### Share of N replaced by C needed for a target lattice parameter a in TaW2N3 (Amm2)

The question is which share of N replaced by C brings the lattice parameter a of TaW2N3 (Amm2) to 2.879 Å, within 0.003 Å. It is answered with PBEsol in GPAW. The data set covers 0, 16.7, 50, 83.3 and 100 % and no other settings.

The search begins at 83.3 %, with a result of 2.931 Å.
This is above the target, and the direction is not yet known. The next run is at 100 % and gives 2.939 Å.
The last step went the wrong way. The next run is at 50 %, on the other side. It gives 2.904 Å.
A linear estimate from the last two runs gives about 14 %. We run at the nearest setting, 16.7 %, and get 2.885 Å.
By a straight line through the last two points, the target lies at about 6 %. Nearest setting: 0 %. Result: 2.868 Å.
The results for 0 % and 16.7 % lie on either side of 2.879 Å. No setting lies between them. Neither result is within the tolerance. The best one is 16.7 %, which gives 2.885 Å. A straight line gives about 11 % for the target.